Using VASP with PBEsol, a series of runs for Ga2CdS4 (I-4) was made to locate the pressure that gives a density of 4.163 g/cm³ to within 0.030 g/cm³. Only the settings 0, 1.5, 3 and 6 GPa were accessible in the calculations.

The search begins at 0 GPa, where the result is 4.073 g/cm³.

Given that pressure raises the density, and that the value so far is too low, the next setting is 3 GPa. It gives 4.339 g/cm³.

A linear estimate from the last two points puts the target near 1.0 GPa, so the next run is at 1.5 GPa, the closest available setting. It yields 4.213 g/cm³.

The settings 0 GPa and 1.5 GPa are neighbours among those available, and the target of 4.163 g/cm³ lies between their results. Neither result is within the tolerance, however. The closer of the two is 1.5 GPa, with 4.213 g/cm³, and a straight line between the two results reaches 4.163 g/cm³ at about 1.0 GPa.